### Screening crystals that contain carbon by Young's modulus

This search looked for a Young's modulus of 111 GPa, within 10 GPa, among 17 crystals that contain carbon. The Young's modulus was computed candidate by candidate with SevenNet-l3i5 in SevenNet.

The volume per atom of each candidate was known from earlier calculations and is listed below.

```
candidate,structure,volume per atom (Å³)
Ti2VCN2,I4mm,9.52
Zr4TaC5,I4/mmm,12.77
MgInHC,P4/mmm,12.76
Li2Sn2C3,R3m,14.06
Ti3Nb3Si2C4,P3m1,12.66
TiC,rock salt,10.18
Si7PbC8,P3m1,11.35
Zr5Al2C3,R-3m,16.68
NbW2C3,Cm,10.81
Dy2CF2,P-3m1,14.96
Ti4PC,I-4m2,15.09
CrMoSiC,R3m,12.02
V4CN3,Pm-3m,8.79
MgZrInC,P-6m2,18.74
TaNb2P2C,Cm,14.71
HfNbCN,P3m1,11.74
SiCO4,F-43m,13.49
```

For crystals that contain carbon, earlier results indicated that the Young's modulus was mostly lower when the volume per atom was larger. Candidates were picked on that basis. The first calculation, for Ti2VCN2, returned 363 GPa. Above target, so the search moved to a larger volume per atom: Dy2CF2 (14.96 Å³) gave 129 GPa. A linear estimate from the last two results placed the target near a volume per atom of 15.38 Å³. The closest candidate left was Ti4PC, at 15.09 Å³, which gave 112 GPa. With this result inside the tolerance, the crystal was identified and no further candidates were examined. The search used three runs.